## Finding the strain along [100] under uniaxial stress that gives MnFeCo (I4mm) a target transverse strain

Using LAMMPS 22 Jul 2025 with MEAM, we search for the strain along [100] under uniaxial stress at which MnFeCo (I4mm) has a transverse strain of −0.928 %, to within 0.090 %. Runs can be done at -2, -1, +1 and +2 %, but not at any setting in between or beyond.

The first run, at +1 %, gives −0.452 %. The value we have is too high, and we know that a crystal that is stretched in one direction usually shrinks across it. That points us to +2 %. This run gives −0.911 %. This lies within the tolerance, and we stop here after two runs.